### Determination of the biaxial strain in the (001) plane that yields a prescribed electronic permittivity in SrTiO3 (cubic perovskite)

A sequence of runs with PBE in the unnamed code is carried out to identify the biaxial strain in the (001) plane at which the electronic permittivity of SrTiO3 (cubic perovskite) equals 6.381 within 0.007. The settings considered here are restricted to 0, +1.5, +3 and +4.5 %.

A first calculation at 0 % gives 6.287. The first calculation used the setting at one end of the range and gave a value below the target. The search was accordingly restricted to the remaining side, where +1.5 % yielded 6.333.

A linear estimate from the last two runs places the target near +3.1 %. The closest setting available is +3 %, and it yields 6.381. This lies within the tolerance, and the search was concluded after three runs.